The aim is the pressure at which CuIrMo2 (Pmm2) has a Fermi velocity of 4.060 ×10⁵ m/s, to within 0.005 ×10⁵ m/s. Calculations use PBEsol in Quantum ESPRESSO 7.5. The available settings are 0, 2, 4, 6 and 8 GPa. No other setting can be run.

The first run, at 0 GPa, gives 3.958 ×10⁵ m/s. The search began at the limit of the available settings, and the result there was too low. With only one direction left open, the next run took 2 GPa and returned 3.985 ×10⁵ m/s. A linear estimate puts the target at roughly 7.6 GPa, so the next run is at 8 GPa, the closest setting. It gives 4.060 ×10⁵ m/s. Since the result is within the tolerance, the search ends.